For NiSi (Pnma), we look for the share of Si replaced by As giving a density of states near the Fermi level of 0.31 states/eV per atom, accepting results within 0.01 states/eV per atom. The calculations use PBEsol in SIESTA. Only the settings 0, 6.25, 12.5 and 25 % are available for runs in this workflow.

Starting at 25 % gives a value of 0.37 states/eV per atom.

The first run used a setting at the end of the available range, and its result was too high. Only settings on one side therefore remain, and the next to try is 12.5 %, which gives 0.31 states/eV per atom. This meets the target of 0.31 states/eV per atom within the tolerance, which concludes the search.